The task is to determine the biaxial strain in the (0001) plane that brings the effective hole mass of MoS2 (P6_3/mmc) to 0.61 mₑ ± 0.01 mₑ, by calculations with LDA in PySCF 2.15.1. All structures had been relaxed with PBE+D3(BJ) before these calculations. No setting other than -1, 0, +1 and +2 % is available for a run.

A first calculation at 0 % yields 0.69 mₑ. The value is above the target, but the direction of change is not yet known. At +2 %, a second run gives 0.61 mₑ. This is within the tolerance, and the search ends.